For Pb3Te2Se (P-3m1), the pressure giving a band gap of 0.565 eV within 0.008 eV is sought through PBE calculations in Quantum ESPRESSO 7.5. Within this study, simulations are restricted to 0, 1, 2 and 3 GPa.

At 0 GPa, the initial calculation yields 0.673 eV. Starting from the outermost setting produced a result that was too high. This leaves one side of the range, and 1 GPa is tried next, giving 0.618 eV.

A straight line through the last two runs reaches the target near 2.0 GPa. The nearest available setting, 2 GPa, gives 0.568 eV. This value is within the tolerance, and the search stops here after three runs.

All runs described above are listed below in the order in which they were performed.

| pressure (GPa) | band gap (eV) |
|---|---|
| 0 | 0.673 |
| 1 | 0.618 |
| 2 | 0.568 |